Here the question was which of 8 crystals of space group Cm that contain antimony reaches a band gap of 0.17 eV, to within 0.02 eV. The candidates were done one after another with PBEsol in VASP. The structures were not relaxed with the same method. That step had been done with r2SCAN beforehand.

The mean atomic mass of every candidate was known beforehand. Here it is:

| candidate | mean atomic mass (u) |
|---|---|
| Al6SbAs3P2 | 48 |
| GaB5Sb5As | 67 |
| GaB5Sb3As3 | 59 |
| AlGa3SbAsP2 | 62 |
| GaB5Sb2As4 | 56 |
| In6SbAs3P2 | 91 |
| GaB5Sb6 | 71 |
| GeSnSb2Te5 | 119 |

The choice is guided by earlier results for crystals of space group Cm that contain antimony: in those, a higher mean atomic mass mostly came with a smaller band gap.

The search begins with GeSnSb2Te5. Its band gap is 0.00 eV. Since the value falls short, the next candidate is GaB5Sb6, whose mean atomic mass of 71 u is lower. The result is 0.17 eV. This is close enough to the target of 0.17 eV, so the search ends here, after two runs.